The volume per atom of Ba4Br6O (P6_3mc) depends on the strain along [0001] under uniaxial stress. Which strain along [0001] under uniaxial stress gives 34.96 Å³, within 0.02 Å³? PET-OMat-S calculations in UPET are used to find out. Runs are available only at -2.25, -1.5, -0.75 and 0 %.

The search starts at 0 %. The result is 35.15 Å³. Current value: too high. It is known that stretching a crystal usually gives it more volume. That points to -0.75 %, which gives 35.03 Å³. By a straight line through the last two results, the target lies near -1.19 %. So the next run is at -1.5 %. It gives 34.92 Å³. Settings -1.5 % and -0.75 % bracket the target of 34.96 Å³. Both miss the tolerance. -1.5 % comes closest, with 34.92 Å³. The target would be reached at about -1.23 % on a straight line between them.